A screen of crystals that contain carbon for a chosen density

To find which of 15 crystals that contain carbon reaches a density of 3.361 g/cm³ within 0.300 g/cm³, the candidates are calculated in turn with LAK in VASP 6.6.1.

For all candidates, the mean atomic mass is available before the search begins. The values are as follows.

```json
[
  {"candidate": "Si3Ge2C", "structure": "P3m1", "mean atomic mass (u)": 40},
  {"candidate": "TaNbCN", "structure": "P4/mmm", "mean atomic mass (u)": 75},
  {"candidate": "GeSnC4", "structure": "P3m1", "mean atomic mass (u)": 40},
  {"candidate": "GeC", "structure": "P3m1", "mean atomic mass (u)": 42},
  {"candidate": "Si3SnC4", "structure": "P-43m", "mean atomic mass (u)": 31},
  {"candidate": "ZrSiC2", "structure": "P3m1", "mean atomic mass (u)": 36},
  {"candidate": "Si3C5", "structure": "P-43m", "mean atomic mass (u)": 18},
  {"candidate": "Nb3Al2Mo3C4", "structure": "P-3m1", "mean atomic mass (u)": 56},
  {"candidate": "Ti4NbRuC3N3", "structure": "Pm", "mean atomic mass (u)": 39},
  {"candidate": "TiTaC2", "structure": "R-3m", "mean atomic mass (u)": 63},
  {"candidate": "SiCO4", "structure": "F-43m", "mean atomic mass (u)": 17},
  {"candidate": "Ca2LaPC", "structure": "P4mm", "mean atomic mass (u)": 52},
  {"candidate": "VWC2", "structure": "Pmm2", "mean atomic mass (u)": 65},
  {"candidate": "TaMoC2", "structure": "P-3m1", "mean atomic mass (u)": 75},
  {"candidate": "Ti4CN3", "structure": "Pm-3m", "mean atomic mass (u)": 31}
]
```

The choice of candidates is guided by earlier results for crystals that contain carbon: there, a higher mean atomic mass mostly comes with a higher density. For the first candidate, TaNbCN, the calculation gives 11.005 g/cm³. To bring the value down, the next candidate should have a lower mean atomic mass. The choice is Si3SnC4, at 31 u, which gives 4.430 g/cm³. From the last two points, a straight line predicts a mean atomic mass of roughly 24 u. The nearest remaining crystal is Si3C5, with 18 u. It yields 3.240 g/cm³. With this result inside the tolerance, the crystal is identified, and the workflow stops after three runs.